Question: at which biaxial strain in the (111) plane does the volume per atom of NiSi2 (fluorite) reach 13.749 Å³, within 0.030 Å³? We answer this with PBE calculations in SIESTA 5.4.2. Only the settings -2, -1, 0, +1 and +2 % are available for runs.

Run 1 is at 0 % and gives 13.591 Å³. So far the result is too low. From physics, stretching a crystal usually gives it more volume. The next setting is chosen on the side this points to. +1 % gives 13.748 Å³. That is close enough to 13.749 Å³. We stop after two runs.